For Li2TaSbO6 (R3), the pressure is sought at which the volume per atom equals 10.069 Å³ to within 0.040 Å³. The runs were made in SIESTA with vdW-DF-cx. The runs are limited to 0, 3, 6, 9 and 12 GPa, and no other settings can be calculated.

A first run was made at 0 GPa, giving 10.709 Å³. With the value so far being too high, the search is moved towards 3 GPa, because pressure lowers the volume per atom. This run gives 10.474 Å³. Drawing a straight line through the last two results gives about 8.2 GPa for the target. At 9 GPa, the nearest setting available, 10.070 Å³ was found. This agrees with the target of 10.069 Å³ within the tolerance. The search is therefore completed, after three runs.